To find which of 10 crystals of space group P-3m1 that contain oxygen reaches a Young's modulus of 112.5 GPa within 5.0 GPa, we ran SevenNet-l3i5 calculations in SevenNet, one candidate at a time.

Each candidate's formation energy had been calculated earlier. These values are given below.

| candidate | formation energy (eV/atom) |
|---|---|
| LuGa2InO6 | −2.247 |
| Cu2SiSnO4 | −0.965 |
| Mg3SO2 | −2.046 |
| MgCu2SiO4 | −1.388 |
| AlIn2Cu3O6 | −1.373 |
| Ga2InBiO6 | −1.563 |
| ScAlCu2O4 | −2.163 |
| Al2GaInO6 | −2.316 |
| Sr3HfTi2O9 | −3.211 |
| Ba3Ti2NbO9 | −2.990 |

The choice followed earlier results for crystals of space group P-3m1 that contain oxygen, in which a higher formation energy was mostly accompanied by a lower Young's modulus.

For Cu2SiSnO4, the first candidate, the result was 85.4 GPa. The result fell short of the target, so we went to MgCu2SiO4, whose formation energy of −1.388 eV/atom is lower. It gave 110.9 GPa. This crystal met 112.5 GPa, which ended the search after two runs.